Finding the volume per atom that gives BaO (rock salt) a target band gap

For BaO (rock salt), we search for the volume per atom that gives a band gap of 3.97 eV within 0.01 eV, using PBE0 in the unnamed code. For this question, the data set offers runs at 20.797, 21.299, 21.3 and 21.64 Å³ and nowhere else.

The search begins at 21.64 Å³, which gives 4.11 eV. A value that is too high at the outermost setting leaves only one direction open. The search therefore tries 21.299 Å³ next and obtains 4.05 eV. A linear estimate from the last two runs puts the target near 20.844 Å³. We run at 20.797 Å³, the closest setting available, and obtain 3.97 eV. That matches the target of 3.97 eV within the tolerance, and the search ends after three runs.